This search asks which strain along [110] under uniaxial stress gives LaFeSi (P4/nmm) a uniaxial stress of -1.9 GPa, within 0.2 GPa. The calculations are done with PBEsol in the unnamed code. Runs can be done at -1, -0.5, +0.5 and +1 %, but not at any setting in between or beyond.

The search begins at +1 %, with a result of 2.0 GPa. The value we have is too high, and we know that more stretching needs more tensile stress. That points us to +0.5 %. This run gives 1.0 GPa.

From a straight line through the two latest results, the target should be reached at about -0.95 %. Running at -1 %, the nearest option, gives -2.0 GPa. This lies within the tolerance, and we stop here after three runs.